Matching a target substitution energy within antimony-doped crystals that contain silicon

We screened 9 antimony-doped crystals that contain silicon for a substitution energy of 1.60 eV, within 0.07 eV, by calculating one candidate at a time with PBEsol in the unnamed plane-wave code. Earlier calculations had provided the distance to the site's neighbours for every candidate, as summarised in the following table.

```json
[
  {"candidate": "Ag2HgSiSe2S2", "crystal structure": "C2", "defect": "Sb-doped, cell of 32 atoms", "mean distance to neighbours (Å)": 2.561},
  {"candidate": "NiSi", "crystal structure": "Pnma", "defect": "Sb-doped, cell of 32 atoms", "mean distance to neighbours (Å)": 2.548},
  {"candidate": "Nb3Si", "crystal structure": "Pm-3n", "defect": "Sb-doped, cell of 32 atoms", "mean distance to neighbours (Å)": 2.913},
  {"candidate": "ZnSiN2", "crystal structure": "Pna2_1", "defect": "Sb-doped, cell of 32 atoms", "mean distance to neighbours (Å)": 2.062},
  {"candidate": "In2Si2O7", "crystal structure": "C2/m", "defect": "Sb-doped, cell of 55 atoms", "mean distance to neighbours (Å)": 2.273},
  {"candidate": "Ni4Si3Ge", "crystal structure": "R3", "defect": "Sb-doped, cell of 32 atoms", "mean distance to neighbours (Å)": 2.561},
  {"candidate": "MgCu2SiS4", "crystal structure": "Pmn2_1", "defect": "Sb-doped, cell of 32 atoms", "mean distance to neighbours (Å)": 2.511},
  {"candidate": "Hf5Si3", "crystal structure": "P6_3/mcm", "defect": "Sb-doped, cell of 32 atoms", "mean distance to neighbours (Å)": 2.944},
  {"candidate": "ZrTiSi4", "crystal structure": "Amm2", "defect": "Sb-doped, cell of 30 atoms", "mean distance to neighbours (Å)": 2.829}
]
```

Candidates were chosen according to earlier findings for antimony-doped crystals that contain silicon, in which a larger distance to the site's neighbours mostly accompanied a lower substitution energy.

The search started with Sb-doped Ag2HgSiSe2S2 and obtained 1.27 eV. This result was too low, so a crystal with a smaller distance to the site's neighbours was taken next: Sb-doped MgCu2SiS4, with 2.511 Å, gave 2.58 eV. As the result was too high, Sb-doped NiSi followed, with a larger distance to the site's neighbours of 2.548 Å. It gave 1.63 eV. This crystal was accordingly the one sought, and no further candidates were examined after three runs.